## Search for a specified electron affinity in films with (100) faces

The aim is to find, among 10 films with (100) faces, one whose electron affinity equals 4.5 eV within 0.1 eV. Candidates are calculated one at a time with LDA, using CP2K. Prior to these calculations, the structures were relaxed with r2SCAN. The band gap of each candidate is known from earlier calculations and is listed below.

```
candidate       crystal structure    film  band gap (eV)
Zn5TeS4(100)                I-4m2   7.8 Å          1.381
KHF2(100)                  I4/mcm  11.2 Å          6.834
NaNiO2(100)                  C2/m   5.0 Å          0.210
ZnCdHgTe3(100)               Imm2   9.0 Å          1.136
Ga5As2P3(100)                  C2  17.5 Å          1.004
LaCuSO(100)                P4/nmm   7.9 Å          1.657
Sc2GeTe4(100)               I-4m2   8.8 Å          0.575
Ga5As3P2(100)                Imm2   5.9 Å          0.310
AlInAs2(100)               Pmn2_1   8.3 Å          1.250
CdAg2SiS4(100)              I-42m   8.3 Å          0.252
```

Earlier results for films with (100) faces link a larger band gap to a smaller electron affinity in most cases, and the candidates are chosen accordingly.

For Ga5As3P2(100), the first candidate, the electron affinity comes out as 5.0 eV. Since the result exceeds the target, the next candidate has a larger band gap. This is Ga5As2P3(100) (1.004 eV), which gives 3.8 eV. Drawing a straight line through the last two points gives a band gap of about 0.599 eV for the target. Sc2GeTe4(100), with 0.575 eV, is the nearest of those left and gives 4.5 eV. This matches the target of 4.5 eV, so the search ends with this crystal.